Tuning the density of YSc2Al3O9 (Cmmm) by pressure

We seek the pressure that brings the density of YSc2Al3O9 (Cmmm) to 4.55 g/cm³, within 0.01 g/cm³, using PBE calculations in GPAW. Restriction: the setting is limited to 0, 2, 4 and 6 GPa.

Run 1 (0 GPa): 4.46 g/cm³.
It is known that pressure raises the density. With the value too low, the search moves to 4 GPa, which gives 4.56 g/cm³.
This is close enough to the target, and the search ends here after two runs.
Interpolation between the runs places exactly 4.55 g/cm³ at about 3.60 GPa.